Calculations with PBEsol in GPAW were run on 12 crystals of four elements, one at a time, to find one whose formation energy reached −2.612 eV/atom within 0.100 eV/atom.

The table gives the known mean atomic mass of every candidate.

```
candidate           mean atomic mass (u)
Mg2HfTiO6 (P4mm)                   37.10
HfTi2RuO8 (C2/m)                   41.94
Ce2GaSb4As (Cmmm)                 113.99
AlGaIn2As4 (Amm2)                  78.25
Sr2RuSnO6 (P4/mbm)                 49.10
Rb2KNaS6 (Cm)                      42.54
Y2ZrHfO7 (Cm)                      50.87
Hf2TiWO8 (Pmmm)                    59.72
Ba2FeTeO6 (Fm-3m)                  55.41
ScInAg2S4 (I-4)                    62.97
YScAl2O6 (P4/mmm)                  28.38
NaCuICl (P4/mmm)                   62.22
```

Guide for the choice: in earlier results for crystals of four elements, those with a higher mean atomic mass mostly also had a higher formation energy.

Run 1 was on YScAl2O6. The formation energy came to −3.091 eV/atom.

Below target, so the search went to Mg2HfTiO6, whose mean atomic mass of 37.10 u is higher. Result: −2.819 eV/atom.

Fitting a straight line to the last two results pointed to a mean atomic mass of about 43.74 u. Next was Rb2KNaS6, with 42.54 u, the nearest available. Result: −0.794 eV/atom.

A linear estimate gave a mean atomic mass of about 37.66 u for the target. Among the remaining crystals, HfTi2RuO8 (41.94 u) came nearest. It gave −2.623 eV/atom.

The value fell within the tolerance, so the search ended with this crystal.